# Finding the biaxial strain in the (001) plane that gives GaIn3P4 (Amm2) a chosen volume per atom

The task is to find the biaxial strain in the (001) plane at which the volume per atom of GaIn3P4 (Amm2) reaches 24.18 Å³, within 0.02 Å³. We answer this with PBEsol calculations in VASP 6.6.1. Only the settings 0, +0.75, +1.5 and +2.25 % can be used for runs.

A first run at 0 % yields 24.02 Å³. The next run uses +0.75 %. It was chosen because the value so far is too low and because stretching a crystal usually gives it more volume. The result is 24.19 Å³. The result is within the tolerance, which ends the search.